Finding a crystal with a target elastic constant C33 among crystals of space group P4/mmm

Here the search is over 13 crystals of space group P4/mmm for an elastic constant C33 of 519.7 GPa, allowing 20.0 GPa. The calculations are done one at a time with PBE in VASP.

Earlier calculations give the volume per atom for every candidate, listed below.

```
candidate  volume per atom (Å³)
Li6IClO2                 13.076
SnPb3Te4                 34.831
CoRuSi2                  11.741
CaZrAl2O6                 9.994
AlCd3                    21.385
NbAlCo2                  12.848
TiTaCN                   10.465
InH2F                    15.655
YSc2AlN4                 11.852
ZrVC2                    11.140
KLaHf2O6                 14.017
CsRbF2                   26.327
Ca6SbPCl6                28.623
```

Earlier results show that, for crystals of space group P4/mmm, those with a larger volume per atom mostly have a lower elastic constant C33. The choice of candidates follows this.

I started with TiTaCN, whose elastic constant C33 comes out as 655.8 GPa.

Since the result is too high, I moved to a crystal with a larger volume per atom, namely InH2F (15.655 Å³), which gives 216.4 GPa.

From a straight line through the two most recent results, the target should sit at a volume per atom of about 12.073 Å³. The best match left is YSc2AlN4 at 11.852 Å³, giving 362.0 GPa.

This is too low. Going to a smaller volume per atom leads to ZrVC2, at 11.140 Å³, which gives 529.4 GPa.

With this result the crystal counts as a match for 519.7 GPa, and no further candidates need to be checked.